Which of the crystals of two elements has the wanted longitudinal speed of sound

We look for a crystal among 9 crystals of two elements with a longitudinal speed of sound of 3.845 km/s. A deviation of up to 0.080 km/s is accepted. Each candidate is calculated separately with MACE at the MACE-MPA-0+D3(BJ) level. Earlier calculations cover the volume per atom of each candidate. The values are collected in this table.

\begin{tabular}{lr}
\hline
candidate & volume per atom (Å³) \\
\hline
CdS (wurtzite) & 25.327 \\
InN (wurtzite) & 15.811 \\
CdSe (zinc blende) & 28.936 \\
ZnS (wurtzite) & 19.533 \\
GeO2 (P3\_121) & 13.772 \\
ZnTe (P6\_222) & 25.396 \\
InSb (wurtzite) & 34.709 \\
ZnSe (wurtzite) & 22.920 \\
CdTe2 (Pa-3) & 30.324 \\
\hline
\end{tabular}

In earlier results for crystals of two elements, candidates whose volume per atom is larger mostly have a longitudinal speed of sound that is lower. We rely on this when choosing.

The search begins with InN, which gives 5.284 km/s. Too high. We move to a larger volume per atom and try CdSe (28.936 Å³). The result is 3.260 km/s. A straight line through the last two points hits the target near a volume per atom of 25.142 Å³. The best remaining match is CdS, at 25.327 Å³. Its result is 3.866 km/s. The result is close enough to the target. So this crystal is the one we wanted.